## Selecting from nitrogen interstitials by defect formation energy

Which of 10 nitrogen interstitials has a defect formation energy of 0.91 eV, to within 0.10 eV? We calculate the defect formation energy with PBEsol in the unnamed plane-wave code, one candidate at a time. The following table collects the maximum shift of a host atom of the candidates, as found in earlier calculations.

| candidate | crystal structure | defect | max. shift of a host atom (Å) |
|---|---|---|---|
| ScAl2GaN4 | Pm | N interstitial, cell of 33 atoms | 0.73 |
| Pt2SiGe | P2_1/m | N interstitial, cell of 33 atoms | 0.47 |
| HfB2 | P6/mmm | N interstitial, cell of 55 atoms | 0.46 |
| TaCo6W | P-6m2 | N interstitial, cell of 25 atoms | 0.21 |
| ThPt2Si2 | Immm | N interstitial, −1.2% biaxial strain in the (100) plane, cell of 26 atoms | 0.37 |
| ScIrAs | P-62m | N interstitial, cell of 28 atoms | 0.35 |
| Ag5Pb2O6 | P-31m | N interstitial, cell of 27 atoms | 1.26 |
| ScAl3 | Cu3Au type | N interstitial, cell of 33 atoms | 0.11 |
| PtIrSiGe | Pmc2_1 | N interstitial, cell of 33 atoms | 0.41 |
| Os | hcp | N interstitial, +1.5% biaxial strain in the (0001) plane, cell of 37 atoms | 0.13 |

Earlier results for nitrogen interstitials show that those with a larger maximum shift of a host atom mostly have a higher defect formation energy. This guides the choice of the next candidate.

1. We calculate the N interstitial in ScIrAs first and obtain 0.21 eV.
2. The value is below the target, so we turn to a crystal with a larger maximum shift of a host atom. For the N interstitial in Pt2SiGe, at 0.47 Å, the result is 1.94 eV.
3. A straight line through the last two results puts the target at a maximum shift of a host atom of about 0.40 Å. Of the candidates left, the N interstitial in PtIrSiGe comes nearest (0.41 Å), and it gives 2.54 eV.
4. Here the rule of thumb fails, since the N interstitial in PtIrSiGe moves the result away from the target. We bear in mind that the maximum shift of a host atom is not all that counts and continue. To bring the value down, we pick the N interstitial in ThPt2Si2, whose maximum shift of a host atom of 0.37 Å is smaller. This yields 0.85 eV.

This result is within the tolerance of the target value, so the search stops, having needed four runs.